We search 11 crystals of space group Pnma for a density of 9.8 g/cm³, within 0.3 g/cm³, calculating one candidate after another with PBE as implemented in VASP 6.6.1.

The candidates and their known mean atomic mass are as follows.

| candidate | mean atomic mass (u) |
|---|---|
| CaSeO3 | 33.41 |
| LaScO3 | 46.37 |
| LiMgP | 20.74 |
| TaS | 106.50 |
| ZrNbP | 71.70 |
| Li2HClO | 13.27 |
| Li3PO4 | 14.47 |
| TlAgTe | 146.62 |
| TeO3 | 43.90 |
| LaInO3 | 60.35 |
| SrF2 | 41.87 |

Earlier results for crystals of space group Pnma show that those with a higher mean atomic mass mostly have a higher density, which helps guide the choice here.

Starting with SrF2, the calculation gives 4.5 g/cm³. The last result is too low, which points to a crystal with a higher mean atomic mass. For TaS, with 106.50 u, we get 11.1 g/cm³. That is too high, so we turn to a crystal with a lower mean atomic mass: ZrNbP, whose mean atomic mass is 71.70 u. It gives 6.8 g/cm³. Where does this leave the search? Judging by the results and the rule used to choose candidates, the wanted mean atomic mass lies between 71.70 u and 106.50 u. None of the remaining candidates sits in that window, so the search ends after three runs. The best we found was 11.1 g/cm³ for TaS.